### Biaxial strain in the (001) plane needed for a given density in CoNiW2 (Pmmm)

Target: a density of 14.94 g/cm³ ± 0.03 g/cm³ for CoNiW2 (Pmmm). Setting varied: biaxial strain in the (001) plane. Method: PBE, run in VASP 6.6.1. Only the settings 0, +0.75, +1.5 and +2.25 % are available for runs.

First run: 0 %, giving 15.17 g/cm³. The result so far is too high. As stretching a crystal usually lowers its density, the search moves to +1.5 %, which yields 14.85 g/cm³. A linear estimate from the last two runs gives about +1.08 %. The next run uses the nearest setting, +0.75 %, and gives 15.01 g/cm³. The target 14.94 g/cm³ lies between the results of the neighbouring settings +0.75 % and +1.5 %, yet both miss the tolerance. Closest: +0.75 %, giving 15.01 g/cm³. Linear interpolation puts the target at about +1.08 %.